## Which biaxial strain in the (111) plane gives MgO (rock salt) the band gap we want?

Using PBE in CP2K 2026.2, I look for the biaxial strain in the (111) plane at which the band gap of MgO (rock salt) equals 3.6 eV, within 0.1 eV. I can only run the calculations at -1.5, 0, +1.5 and +3 %, so the answer must be picked from these settings.

The first calculation is at 0 %. It gives 4.2 eV. This is too high, and one run does not tell me which way to go. So I make a second run at +1.5 %, which gives 3.9 eV.

By a straight line through the two most recent points, the target lies at about +3.0 %. At +3 %, the closest setting I can use, I get 3.6 eV. That is within the tolerance, which ends the search.